This section determines, by SevenNet-0 calculations in SevenNet, the biaxial strain in the (001) plane that brings the mean nearest-neighbour distance of Cd2SeS (P-4m2) to 2.614 Å within 0.001 Å. The set of permitted settings is restricted to -0.75, 0, +0.75 and +1.5 %.

The first run, at 0 %, gives 2.610 Å.

The setting +0.75 % is chosen next, since the value so far is too low and stretching a crystal usually moves its atoms apart. The calculation at +0.75 % gives 2.614 Å.

With this result the target of 2.614 Å is reached within the tolerance, and the search stops.